Protocol: selecting one of the films that contain selenium by its electron affinity

Aim: a crystal among 15 films that contain selenium with an electron affinity of 3.868 eV, within 0.070 eV. Method: r2SCAN in VASP 6.6.1, one candidate at a time. The crystal structures were relaxed beforehand with PBEsol.

Earlier calculations give the following band gap for the candidates.

| candidate | crystal structure | film | band gap (eV) |
|---|---|---|---|
| Pb5TeSe4(100) | C2/m | 12.6 Å | 0.9 |
| ZnCd4Se2S3(100) | Imm2 | 6.2 Å | 2.2 |
| Zn3Cd2SeS4(11-20) | R3m | 5.9 Å | 2.4 |
| MgHgTeSe(11-20) | R3m | 8.9 Å | 1.6 |
| ZrGeSeO3(001) | – | 10 Å, Se at the surface | 0.6 |
| GeSe2(110) | I-42d | 10.2 Å | 1.7 |
| ZrSiSeO3(110) | – | 9 Å, Se at the surface | 1.6 |
| CdHg2Te2Se(010) | – | 14 Å, Se at the surface | 0.7 |
| MgSe(10-10) | wurtzite | 14.6 Å | 3.2 |
| Mg3TeSeS(11-20) | P3m1 | 10.6 Å | 2.8 |
| Sn2SeS(100) | Pmn2_1 | 6.2 Å | 0.7 |
| NaCuSe(100) | P4/nmm | 10.1 Å | 0.5 |
| Cu2GeSe3(010) | Cc | 17.6 Å | 0.2 |
| Sb4Te3Se3(010) | C2/m | 8.3 Å | 1.0 |
| Cd5Te4Se(010) | R3m | 4.5 Å | 2.4 |

Guide for the search: among films that contain selenium, earlier results show that a larger band gap mostly comes with a smaller electron affinity.

The first candidate is ZrGeSeO3(001), which gives 4.441 eV. The last value is too high. I continue with MgHgTeSe(11-20), whose band gap of 1.6 eV is larger, and get 4.109 eV. Drawing a straight line through the last two results gives a band gap of about 2.3 eV for the target. Of those left, ZnCd4Se2S3(100) is closest, at 2.2 eV. The result is 3.864 eV. With this crystal the target is met, and I end the search after three runs.